A target volume per atom among crystals that contain iron

Let's find which of 16 crystals that contain iron reaches a volume per atom of 22.4 Å³, within 0.4 Å³. The volume per atom of each candidate comes from PBE in VASP 6.6.1, one at a time. What we already know for every candidate is the mean atomic mass, listed here.

| candidate | structure | mean atomic mass (u) |
|---|---|---|
| Nd2Fe3CoSi4 | P-4m2 | 62.7 |
| Sr2NbFeO6 | P4/mmm | 42.0 |
| Dy2Al5Fe12 | R3m | 59.5 |
| CsFeNiAs2 | I-4m2 | 79.5 |
| TaFeAs | Pnma | 103.9 |
| Zr5FeAs3 | P6_3/mcm | 81.9 |
| FeAuSe2 | R3m | 102.7 |
| YZrFe2Co2 | Imm2 | 68.3 |
| Ca2VFeO6 | P4/mmm | 28.3 |
| HfFe6Si6 | P6/mmm | 52.5 |
| Tb3Fe4Pb4 | Immm | 139.0 |
| FeSbO3 | R3c | 45.1 |
| NdFe6Ge5Sn | Cmcm | 73.9 |
| PrFe6Sn6 | Cmcm | 91.4 |
| TiFe2Sn3Bi | Pnma | 103.5 |
| Fe3Si3P | Pnma | 40.4 |

For crystals that contain iron, the mean atomic mass and the volume per atom have mostly risen together in earlier results: a higher mean atomic mass, a larger volume per atom. That tells us where to look next.

First we calculate PrFe6Sn6. The result is 17.9 Å³. Since that's too low, we look for a higher mean atomic mass. For Tb3Fe4Pb4 the mean atomic mass is 139.0 u, and the result is 22.2 Å³. That meets the target: Tb3Fe4Pb4 gives 22.2 Å³, after two runs in total.